Finding the biaxial strain in the (10-10) plane at which ZrWN2 (P-6) attains a target volume per atom

I searched for the biaxial strain in the (10-10) plane at which the calculated volume per atom of ZrWN2 (P-6) equals 11.338 Å³ within 0.010 Å³. All runs used AM05 in SIESTA 5.4.2. Only a fixed set of settings could be run, namely -1.5, -1, -0.5 and 0 %.

A first run at 0 % resulted in 11.546 Å³. It is known that stretching a crystal usually gives it more volume. Because the current value was too high, this pointed to −0.5 % as the next setting, and the run there gave 11.475 Å³. A linear estimate from the last two results puts the target near −1.46 %. I used the closest available setting, −1.5 %, which gave 11.337 Å³. Since this value lies within the tolerance, no further runs were needed, and the search took three runs in total.